I tried to determine the biaxial strain in the (100) plane at which WMoSi3Ge (Amm2) reaches a volume per atom of 14.134 Å³, allowing a deviation of 0.020 Å³. All runs were done with PET-OMat-S in UPET. My calculations are limited to the settings -0.5, 0, +0.5 and +1 %.

The first calculation was at 0 %, and the result was 14.040 Å³. Because stretching a crystal usually gives it more volume, and my value was too low, I tried +0.5 % next and obtained 14.147 Å³. The result is within the tolerance, which ended the search after two runs.